### Searching crystals of two elements for a target Drude plasma energy

There are 15 crystals of two elements to choose from. We want one with a Drude plasma energy of 11.035 eV, give or take 0.200 eV. Each candidate is calculated in turn with r2SCAN in the unnamed code. These calculations start from structures that were already relaxed with PBEsol.

Earlier calculations give the Fermi velocity of each candidate. The table lists them.

```
candidate   structure  mean Fermi velocity (×10⁵ m/s)
VB2            P6/mmm                             5.2
HfCl2        fluorite                             1.9
InGe        CsCl type                            12.9
IrRu            P-3m1                             5.6
CuAu           P4/mmm                            11.8
Ir3Si      Cu3Au type                             2.9
NiS         NiAs type                             3.6
LaSe        rock salt                             7.3
Ta2Ag       CdI2 type                             5.4
NiCu3           P-6m2                             5.7
VAl2           P6/mmm                             2.5
TiMo        CsCl type                             4.4
CuIr            P-3m1                             4.3
RbS2           I4/mmm                             2.6
LiZn            Fd-3m                            10.8
```

A rule of thumb guides the next pick. In earlier results for crystals of two elements, those with a higher Fermi velocity mostly have a higher Drude plasma energy. IrRu comes first. It gives 8.186 eV. That falls short. Next is LiZn, whose Fermi velocity is higher at 10.8 ×10⁵ m/s. The calculation yields 8.158 eV. Against expectation, LiZn moved the value away from the target. The Fermi velocity is only part of the story. We keep looking. To bring the value up, we need a higher Fermi velocity. InGe has 12.9 ×10⁵ m/s and gives 10.897 eV. The answer is InGe. Its result, 10.897 eV, meets the target after three runs.